Finding the biaxial strain in the (010) plane that gives Si6Ge3Sn3N16 (P1) a target mean nearest-neighbour distance

At which biaxial strain in the (010) plane does the mean nearest-neighbour distance of Si6Ge3Sn3N16 (P1) reach 1.762 Å, within 0.001 Å? This is answered here by calculations with r2SCAN in VASP 6.6.1. For reference, the available settings are -2.25, -1.5, -0.75 and 0 %, and no others.

At 0 %, the first calculation yields 1.768 Å. So far the result is too high, and stretching a crystal usually moves its atoms apart. The search therefore continues with -1.5 %, and the value becomes 1.756 Å.

A linear estimate based on the two most recent runs points to about -0.75 %. Running at the nearest setting, -0.75 %, gives 1.762 Å. That is close enough to the target of 1.762 Å, and the search stops here.